The question here is which of 15 crystals of space group I4/mcm has a maximum zone-centre phonon frequency without LO shift of 391.4 cm⁻¹, within 20.0 cm⁻¹. We calculate the maximum zone-centre phonon frequency without LO shift one candidate at a time, with PET-OMat-S in UPET 0.3.1. Each candidate's volume per atom is known from previous calculations and is listed below.

| candidate | volume per atom (Å³) |
|---|---|
| CoSn2 | 18.588 |
| Th2In | 30.795 |
| RuSn2 | 20.087 |
| Al3Mo5 | 15.422 |
| Mn2P | 11.024 |
| Ta5SiB2 | 14.124 |
| Hf2Ni | 17.846 |
| MgHg2N2 | 17.694 |
| In2Ni | 19.040 |
| MnCo2 | 11.145 |
| Co2Cu | 11.844 |
| NaGaS2 | 20.800 |
| Th2Cu | 25.700 |
| Th2Pd | 26.763 |
| AgAuI2 | 28.527 |

Earlier results for crystals of space group I4/mcm show that those with a larger volume per atom mostly have a lower maximum zone-centre phonon frequency without LO shift. This guides which candidate to try next.

We start with Al3Mo5, which gives 536.4 cm⁻¹.

That is too high, so we move to a crystal with a larger volume per atom: NaGaS2, at 20.800 Å³. It gives 373.6 cm⁻¹.

Since the value is within the tolerance, this is the crystal the search was meant to find.